We have 9 crystals that contain titanium. We want one whose elastic constant C13 is 125.52 GPa, give or take 3.00 GPa. Candidates are calculated one by one with PET-OMAD-S in UPET 0.3.1. Earlier calculations give the formation energy of each candidate. They are listed below.

| candidate | formation energy (eV/atom) |
|---|---|
| HfTi2C2N (P-3m1) | −1.295 |
| Ti2CuAg (P4/mmm) | −0.017 |
| Ti2WMoSe2S2 (P3m1) | −0.761 |
| Hf2TiNb3N6 (P3m1) | −1.559 |
| TiWC (P3m1) | −0.540 |
| TiMoN (R3m) | −0.953 |
| Ti2VCN2 (P3m1) | −1.449 |
| Zr3TiH8 (I4/mmm) | −0.644 |
| TiGa3 (I4/mmm) | −0.431 |

We use a rule from earlier results for crystals that contain titanium. A higher formation energy usually comes with a lower elastic constant C13. This guides the choice.

Our first choice is Ti2VCN2. The calculation gives 185.31 GPa. The result is above the target. We move to Ti2WMoSe2S2, with a higher formation energy of −0.761 eV/atom. Its result is 124.96 GPa. That matches 125.52 GPa. The search ends after two runs.